Our goal was a lattice parameter c of 17.074 Å, within 0.004 Å, for In2B4P3N3 (Amm2). The question was which pressure gave this, and we found out by calculation with PBE+D3(BJ) in VASP 6.6.1. We restricted ourselves to 0, 2, 4, 6 and 8 GPa, because no calculations could be carried out at any other setting.

The first run, at 0 GPa, gave 17.104 Å. We were too high at this stage. Since pressure usually shortens the lattice parameters, we moved to 2 GPa, on the side that should correct this. That run gave 17.073 Å. The value lay within the tolerance, and the search was complete after two runs. For reference, interpolation between the runs suggested that exactly 17.074 Å lay at about 1.94 GPa.